Aim: find the biaxial strain in the (0001) plane at which Zr5CdPb3 (P6_3/mcm) has a mean nearest-neighbour distance of 2.998 Å (tolerance 0.001 Å). Method: MACE-MPA-0, run in MACE. We are restricted to -1, -0.5, 0, +0.5 and +1 %. Any other setting cannot be run.

Starting at 0 % gives 2.985 Å. As the value is too low and stretching a crystal usually moves its atoms apart, the search moves to +1 %. This gives 2.998 Å. This is close enough to 2.998 Å, so the search ends here, after two runs.